This search goes through 14 crystals of space group Amm2 to find one whose density is 9.798 g/cm³, within 0.200 g/cm³. Candidates are run one at a time with SevenNet-0 in SevenNet.

The following table gives the known mean atomic mass of each candidate.

```
candidate	mean atomic mass (u)
KYZr2O6	41
ScTaPb2O6	74
Sr3CaHF7	36
TaNbWP3	92
Al4Sb3P	63
Mg3ZnS3O	31
Ga4SbAsP2	67
Ti2Ta2NbVC6	56
BaZr2PbO6	62
La2BC3	54
InCuSn2O6	51
Ba3SnO4	74
NbS2F	44
Ti3VSi8	35
```

The search is guided by a trend seen in earlier results for crystals of space group Amm2. Those with a higher mean atomic mass mostly also have a higher density. The first candidate is Ti3VSi8, and its density comes out as 4.148 g/cm³. Since the value is too low, we pick ScTaPb2O6, whose mean atomic mass is higher at 74 u. The calculation gives 8.583 g/cm³. From a straight line through the last two points, the target should lie near a mean atomic mass of 85 u. Among the remaining candidates, TaNbWP3 (92 u) is closest, and it yields 9.872 g/cm³. This crystal therefore meets the target of 9.798 g/cm³, and the search is complete after three runs.